Using Quantum ESPRESSO with PBE, the band gap is calculated for one of 11 crystals that contain magnesium after another, until one comes within 0.1 eV of 2.1 eV.

Earlier calculations already give the mean nearest-neighbour distance for every candidate, as listed here.

```json
[
  {"candidate": "MgTiO3", "structure": "R3m", "mean nearest-neighbour distance (Å)": 1.873},
  {"candidate": "MgMn3Cu2O8", "structure": "R-3m", "mean nearest-neighbour distance (Å)": 1.956},
  {"candidate": "SrMg2Si2", "structure": "P-3m1", "mean nearest-neighbour distance (Å)": 2.822},
  {"candidate": "MgZn3SnO6", "structure": "R3m", "mean nearest-neighbour distance (Å)": 2.021},
  {"candidate": "Mg3HgTe3S", "structure": "P3m1", "mean nearest-neighbour distance (Å)": 2.691},
  {"candidate": "MgTe2", "structure": "R-3m", "mean nearest-neighbour distance (Å)": 2.869},
  {"candidate": "MgSiO3", "structure": "P2_1/c", "mean nearest-neighbour distance (Å)": 1.709},
  {"candidate": "MgCuPCl", "structure": "Pmm2", "mean nearest-neighbour distance (Å)": 2.330},
  {"candidate": "Mg3ZnCdO5", "structure": "Cm", "mean nearest-neighbour distance (Å)": 2.011},
  {"candidate": "MgGe2O5", "structure": "Cmcm", "mean nearest-neighbour distance (Å)": 1.886},
  {"candidate": "SrMgZnN2", "structure": "P2/m", "mean nearest-neighbour distance (Å)": 2.244}
]
```

In earlier results for crystals that contain magnesium, the ones with a larger mean nearest-neighbour distance mostly had a smaller band gap. This serves as a guide for the search.

The search starts with MgTiO3, which gives 2.3 eV.

That is above the target. Next comes MgMn3Cu2O8, with a larger mean nearest-neighbour distance of 1.956 Å, and it gives 0.2 eV.

Drawing a straight line through the two latest results, the target should lie near a mean nearest-neighbour distance of 1.881 Å. The closest remaining candidate is MgGe2O5 (1.886 Å), which yields 2.2 eV.

This is the crystal that was being looked for, so the search ends here.